Picking from crystals of the NiAs type a crystal with the right Fermi velocity

Here is the search for a Fermi velocity of 2.83 ×10⁵ m/s, within 0.20 ×10⁵ m/s, among 9 crystals of the NiAs type. The Fermi velocity was calculated for one candidate at a time, with WC in FLEUR MaX-R8.1. The structures had already been relaxed with PBE before any of these calculations.

The table below lists each candidate together with its mean atomic mass, known beforehand.

```
candidate,mean atomic mass (u)
CrAs,63
FeS,44
MnTe,91
PdSb,114
NbN,53
WC,98
PtSn,157
CrSb,87
CrP,41
```

Within crystals of the NiAs type, earlier results point to a higher Fermi velocity for those with a higher mean atomic mass in most cases, so I used that as a guide.

I started with WC, which came out at 3.85 ×10⁵ m/s. Since the result is above the target, I picked MnTe, whose mean atomic mass is lower, at 91 u. It came out at 2.80 ×10⁵ m/s. So this is the crystal in question, and the search ended after two runs.